The objective was a band gap of 1.22 eV (tolerance 0.03 eV) for GaN (wurtzite), adjusted through the biaxial strain in the (11-20) plane. Runs were done in SIESTA 5.4.2 with PBEsol. The available runs covered 0, +1.2, +2.4 and +3.6 %, and nothing in between or beyond.

The first run, at +2.4 %, gave 1.43 eV. Too high. A further run at 0 % was made to establish the direction and returned 1.87 eV.

A straight-line estimate through the last two results gave roughly +3.5 %. Rounded to the nearest available setting, +3.6 %, this yielded 1.20 eV. The target of 1.22 eV was met at +3.6 %, with 1.20 eV, after three runs.